The question here: at what strain along [110] under uniaxial stress does the mean nearest-neighbour distance of Cu3AsS4 (P-43m) reach 2.2834 Å, within 0.0005 Å? We answer it with PET-OMat-S calculations in UPET. Keep in mind that the runs are limited to -2, -1, 0, +1 and +2 %.

At +2 %, the first result is 2.2931 Å. The current value is too high. From physics, stretching a crystal usually moves its atoms apart, so the search moves on to +1 %. The result is 2.2929 Å. Closer, but short of the target, so the next run is at 0 %, a bit further. Result: 2.2923 Å. That step went the right way but not far enough, so we go further, to -2 %. It gives 2.2836 Å. This lands close enough to 2.2834 Å, and we stop.